The task is to find the strain along [110] under uniaxial stress at which Ga5CuSe8 (P-42m) has a density of 5.489 g/cm³, to within 0.006 g/cm³. Calculations with LDA, performed in CP2K, provide the answer. Runs are available at -3.6, -2.4, -1.2 and 0 % and at no other settings.

A first calculation is made at 0 %. The result is 5.452 g/cm³.

Because the current value is too low and stretching a crystal usually lowers its density, the setting is moved accordingly. The run at -1.2 % gives 5.489 g/cm³. The result falls within the tolerance, and the search stops after two runs.